Selecting among crystals that contain tungsten by density

The aim is to find, among 15 crystals that contain tungsten, a crystal whose density comes to 13.24 g/cm³ within 0.40 g/cm³. The density of one candidate at a time is calculated with PBEsol in the unnamed code. The known mean atomic masses of the candidates are given in the table that follows.

| candidate | mean atomic mass (u) |
|---|---|
| TiWC (R3m) | 81.24 |
| LiWAsO6 (Imma) | 40.19 |
| AlWMoC (P3m1) | 79.70 |
| WO3 (ReO3 type) | 57.96 |
| TaWMo4 (Cmmm) | 124.77 |
| TiW2MoO8 (Cm) | 53.29 |
| WSnO4 (I4_1md) | 61.09 |
| TaWSiC (Pmm2) | 101.22 |
| WMo2Se9 (P-3m1) | 90.54 |
| HfW4C5 (R-3m) | 97.39 |
| Ta2WN3 (P-6) | 97.96 |
| Ta5W (Cmmm) | 181.43 |
| Cr2WP3 (P-6m2) | 63.46 |
| W3MoN4 (P3m1) | 87.94 |
| TaNb2W (F-43m) | 137.65 |

Earlier results for crystals that contain tungsten show that those with a higher mean atomic mass mostly have a higher density, and this guided the choice of candidates. Calculating Cr2WP3 first yields a density of 8.28 g/cm³. The value falls short, so TaWSiC is calculated next, as its mean atomic mass of 101.22 u is higher. This gives 12.58 g/cm³. The result is too low. A crystal with a higher mean atomic mass is chosen next, namely TaWMo4, with 124.77 u, and the calculation gives 13.19 g/cm³. This crystal is therefore the one the search was looking for, found after three runs.